Calculations with PBEsol, carried out in VASP, were used to determine the biaxial strain in the (001) plane at which the minimum direct gap of Na6WSnO8 (P2) equals 2.461 eV within 0.010 eV. The search is restricted to the computed settings, namely -1.2, 0, +1.2 and +2.4 %.

A first calculation at 0 % gives 2.617 eV. The value is too high, and a single point does not indicate the direction of change. A second run at -1.2 % gives 2.698 eV.

From the last two points, a linear estimate puts the target at roughly +2.3 %. The nearest setting is +2.4 %, where the result is 2.458 eV. This is within the tolerance, and the search ends here.